To find a crystal among 11 crystals that contain phosphorus whose elastic constant C11 is 78 GPa, within 8 GPa, we run PET-OMAD-S calculations in UPET 0.3.1 for one candidate at a time.

Earlier calculations give the mean nearest-neighbour distance for every candidate, as listed in the following table.

```
candidate	mean nearest-neighbour distance (Å)
AlIn2SbP2 (P3m1)	2.505
Al4InP5 (R3m)	2.380
CuAg2PS4 (I-4)	2.211
Mo2AsP (P-6m2)	2.461
Mg6AsP3 (R-3m)	2.590
AlGa5PN5 (P3m1)	1.965
Ga3InB2P6 (P-4m2)	2.207
BaSrHgP2 (P3m1)	2.881
Ga2InP3 (P3m1)	2.383
Ta2PC (P6_3/mmc)	2.293
CaSnPN (R3m)	2.467
```

In earlier results for crystals that contain phosphorus, the mean nearest-neighbour distance and the elastic constant C11 mostly move in opposite directions, those with a larger mean nearest-neighbour distance having a lower elastic constant C11. We follow this trend in choosing. A first calculation for Ta2PC yields an elastic constant C11 of 367 GPa. Since the result is too high, we move to BaSrHgP2, whose mean nearest-neighbour distance of 2.881 Å is larger. Its result is 83 GPa. The result agrees with 78 GPa within the tolerance, so this is the crystal that was sought.